## Biaxial strain in the (001) plane required for a target density in TiH (P4_2/mmc)

For TiH (P4_2/mmc), the biaxial strain in the (001) plane that gives a density of 4.20 g/cm³ within 0.01 g/cm³ is determined with r2SCAN, using VASP. Runs are restricted to -2.4, -1.2, 0, +1.2 and +2.4 %.

A first run is made at 0 % and gives 4.09 g/cm³.

Because stretching a crystal usually lowers its density, and the value so far is too low, the search was moved to -2.4 %. A value of 4.20 g/cm³ was found. The result is close enough to 4.20 g/cm³, so the search is ended. In total, two runs were made.